### A target electronic permittivity among crystals of three elements

This search covers 11 crystals of three elements. The goal is an electronic permittivity of 4.767, within 0.300. Each candidate is calculated in turn with PBEsol in the unnamed code.

The following values of the band gap were calculated earlier. There is one per candidate.

| candidate | structure | band gap (eV) |
|---|---|---|
| KClO3 | R3m | 5.00 |
| NaMgF3 | cubic perovskite | 5.99 |
| CdPbTe2 | Pmc2_1 | 0.63 |
| Nb6PbO16 | Amm2 | 1.67 |
| HfGeO4 | Pmn2_1 | 2.07 |
| CaMg2S3 | P-3m1 | 2.66 |
| Ba2SnO4 | I4/mmm | 2.79 |
| NaNbO3 | C2/c | 3.74 |
| Ba2Cu2O3 | C2/m | 1.78 |
| TiZnN2 | P3m1 | 1.03 |
| K2TiF6 | P-3m1 | 5.01 |

The choice of candidate relies on earlier results for crystals of three elements. In those results, the electronic permittivity is mostly lower where the band gap is larger.

For K2TiF6, the first candidate, the electronic permittivity is 2.330. The value falls short of the target. The search moves to a smaller band gap. NaNbO3 has 3.74 eV and gives 3.885. The last two results, joined by a straight line, suggest a band gap of about 3.02 eV. Ba2SnO4 is nearest among those left, at 2.79 eV. It gives 4.399. A linear estimate from the last two results points to a band gap near 2.11 eV. The closest remaining candidate is HfGeO4 (2.07 eV). Its result is 4.804. This crystal reaches 4.767 within the tolerance. The search stops here.